Which biaxial strain in the (001) plane brings the volume per atom of VPO4 (Cmcm) to 11.218 Å³, within 0.010 Å³, can be answered with PET-OMat-S calculations in UPET, and that is what was done here. Keep in mind that the available settings are limited to -2.25, -1.5, -0.75 and 0 %.

The first run, at 0 %, gives 11.314 Å³. The value so far is too high, and since stretching a crystal usually gives it more volume, the next setting to try is -1.5 %, which gives 11.120 Å³. From a straight line through the last two runs, the target should be met at around -0.74 %. The closest setting is -0.75 %, and it gives 11.217 Å³. That is within the tolerance of the target, so the search stops here.